I search 11 crystals of space group P31m that contain sulfur for a Young's modulus of 51.9 GPa, within 0.9 GPa. Each candidate gets its own PET-MAD-S 1.6 calculation in UPET.

The table below lists the formation energy of each candidate from earlier calculations.

| candidate | formation energy (eV/atom) |
|---|---|
| Mg3Zn3CdHg5S12 | -0.81 |
| Zn6Te3Se2S | -0.71 |
| Ga2InCu3Se3S3 | -0.52 |
| Mg3Zn6Cd3Se11S | -0.98 |
| Mg3Cd3TeSe2S3 | -1.10 |
| Mg3Zn3Cd4Hg2S12 | -0.97 |
| GaIn2Cu3Se3S3 | -0.52 |
| Mg3Cd3Te2SeS3 | -1.03 |
| Mg6SeS5 | -1.64 |
| Mg3TeS2 | -1.44 |
| Zn6Te3SeS2 | -0.72 |

Among crystals of space group P31m that contain sulfur, a higher formation energy mostly goes with a higher Young's modulus, according to earlier results. That guides which candidate I try.

First comes Mg3Cd3Te2SeS3. Its Young's modulus is 43.6 GPa. Too low, so I move to a higher formation energy. Zn6Te3Se2S has -0.71 eV/atom and comes out at 68.2 GPa. Going by a straight line through the last two results, the target lies near a formation energy of -0.92 eV/atom. The closest remaining candidate is Mg3Zn3Cd4Hg2S12, at -0.97 eV/atom, which gives 52.0 GPa. That is within the tolerance, so this is the crystal the search was for.